Question: at which strain along [001] under uniaxial stress does the Fermi velocity of TiNiSi2 (P4/mmm) come to 4.20 ×10⁵ m/s, within 0.01 ×10⁵ m/s? I answer it with TPSS calculations in Quantum ESPRESSO 7.5. Before computing the values, I relaxed the structures with PBEsol. My choice is limited to 0, +1, +2 and +3 %.

At 0 % the result is 4.32 ×10⁵ m/s.

I started at one end of the available settings and the value was too high. Every remaining setting lies on one side. With +1 % the value is 4.26 ×10⁵ m/s.

The last two points, joined by a straight line, put the target near +2.0 %. Closest available: +2 %. It gives 4.20 ×10⁵ m/s.

This is close enough to 4.20 ×10⁵ m/s. The search ends after three runs.

The runs described above, in the order they were made:

```
strain (%),mean Fermi velocity (×10⁵ m/s)
0,4.32
1,4.26
2,4.20
```